Target minimum direct gap for Si5Ge3 (Cmm2): scan of pressure

At which pressure does the minimum direct gap of Si5Ge3 (Cmm2) reach 0.943 eV within 0.006 eV? Determined by calculations with HSE06 in VASP 6.6.1. Structures were relaxed beforehand with PBE. Only the settings 0, 2, 4 and 6 GPa are available for runs.

The first run, at 0 GPa, gives 0.982 eV.
The first run used the extreme setting, and its value was too high, so only settings on one side remain. Next is 4 GPa, giving 0.905 eV.
The last two runs, joined by a straight line, put the target near 2.0 GPa. At 2 GPa, the closest setting available: 0.943 eV.
The search is complete after three runs, as this result lies within tolerance.

All runs, in the order made:

```
pressure (GPa)  minimum direct gap (eV)
0                                 0.982
4                                 0.905
2                                 0.943
```